## A mean nearest-neighbour distance target and a screen of crystals of space group R-3m

Among 10 crystals of space group R-3m, which one reaches a mean nearest-neighbour distance of 2.073 Å, within 0.040 Å? Candidates are calculated one by one with PBE in VASP 6.6.1. The mean atomic mass is already known for every candidate, as listed below.

| candidate | mean atomic mass (u) |
|---|---|
| Li3NbFe3O8 | 27 |
| MnNi6O8 | 36 |
| In2Fe3 | 79 |
| Cs4NbInBr12 | 94 |
| SnPb4S5 | 111 |
| AlGa3H12 | 16 |
| CaCdF4 | 38 |
| RbLi6BiO6 | 31 |
| EuZnTe2 | 118 |
| Y2Zn17 | 68 |

Earlier results for crystals of space group R-3m show that those with a higher mean atomic mass mostly have a larger mean nearest-neighbour distance, which helps guide the choice.

First up is In2Fe3, which gives 2.582 Å.

To bring the value down, CaCdF4 is next, as its mean atomic mass is lower (38 u). The result is 2.382 Å.

Since the result is above the target, I picked AlGa3H12, with a lower mean atomic mass of 16 u, and got 1.746 Å.

The last two results, joined by a straight line, reach the target at a mean atomic mass of about 27 u. So next is Li3NbFe3O8, with 27 u, giving 2.056 Å.

This crystal matches 2.073 Å within tolerance, which ends the search.